This search covers 14 crystals that contain oxygen. The goal is an effective electron mass of 0.38 mₑ within 0.05 mₑ, and candidates are calculated one after another using BEEF-vdW in VASP.

Earlier calculations give the following values of band gap for the candidates:

```
candidate	structure	band gap (eV)
Y2CuAgO4	P-3m1	1.92
BaBiAsO6	P312	1.51
CO2	Pbcn	6.39
Sr2PbO4	I4/mmm	1.18
Sr2SiGeO6	P4/mmm	0.76
VGaO4	P2/c	1.40
TiZn2GeO6	R3	2.52
HfGe2SnO8	I-4	2.14
Sr2Sb2S3O2	C2/m	1.22
LuBiO4	I4_1/a	0.62
CO2	Pnma	6.47
ScAuO2	R-3m	1.82
CaBiAsO6	P312	1.46
YGaO3	cubic perovskite	2.81
```

Earlier results for crystals that contain oxygen show that those with a larger band gap mostly have a larger effective electron mass. We use this to guide the choice of the next candidate.

The first candidate is LuBiO4, and its effective electron mass comes out at 0.26 mₑ.

Too low. We move to a crystal with a larger band gap, namely Sr2PbO4 (1.18 eV), which gives 0.42 mₑ.

Target met: Sr2PbO4 gives 0.42 mₑ.